Here the task is to find which pressure gives Nb2ZnSe6 (P4_2/mnm) a density of 5.896 g/cm³, within 0.030 g/cm³, and PBE calculations in VASP do the work. We're limited here, because the only settings available for a run are 0, 2, 4, 6 and 8 GPa.

Our opening run at 0 GPa yields 5.601 g/cm³. The value so far is too low, and since pressure raises the density, the next setting to try is 4 GPa, which gives 5.898 g/cm³.

This lands close enough to 5.896 g/cm³, so we are done after two runs. Between the runs, an interpolation puts the exact value of 5.896 g/cm³ at about 3.97 GPa.